Choice of pressure for a target band gap in YAl2InN4 (Pmmm)

I ask at which pressure the band gap of YAl2InN4 (Pmmm) reaches 2.25 eV, within 0.01 eV, and answer it with HSE06@PBE calculations in GPAW 26.7.0. The structures used here had been relaxed beforehand with PBEsol, not with the method of the calculations themselves. Only the settings 0, 2.5, 5 and 7.5 GPa are open to calculation.

A first calculation at 0 GPa yields 2.07 eV.

I began at an extreme setting, and the value came out too low. That leaves the settings on a single side, and of these I take 2.5 GPa next. The result is 2.17 eV.

On a straight line through the last two runs the target lies at about 4.5 GPa, so I go to 5 GPa, the nearest setting on offer. It gives 2.25 eV.

With this value inside the tolerance, the search is complete after three runs.